Runs with MACE-MPA-0 in MACE 0.3.16 are to find the strain along [001] under uniaxial stress at which the volume per atom of La2AlRuO6 (I4/m) is 12.030 Å³, within 0.009 Å³. The settings are limited to -2.4, -1.2, 0, +1.2 and +2.4 %.

First run at 0 %: 11.945 Å³. The value is too low. Since stretching a crystal usually gives it more volume, the next setting is +1.2 %, which gives 11.989 Å³. The last two points, joined by a straight line, give about +2.3 %. Closest available is +2.4 %, giving 12.036 Å³. That meets the target of 12.030 Å³ within tolerance after three runs. Search complete.

All runs above are tabulated here in order of execution.

| strain (%) | volume per atom (Å³) |
|---|---|
| 0 | 11.945 |
| 1.2 | 11.989 |
| 2.4 | 12.036 |